At which thickness of a hydrogen-capped film with (10-10) faces does the ionisation energy of GeC (wurtzite) come to 4.54 eV, within 0.01 eV? This was answered with r2SCAN calculations in the unnamed plane-wave code. Runs were possible only at 8.4, 11.3, 14.1 and 16.9 Å.

At 16.9 Å, the first run gave 4.42 eV. The search opened at an extreme setting. The value there was under the target, so the next run moved inward to 11.3 Å, which yielded 4.48 eV. The value approached the target without reaching it, so 8.4 Å was tried next. It returned 4.54 eV. This was close enough to 4.54 eV to end the search. In total it took three runs.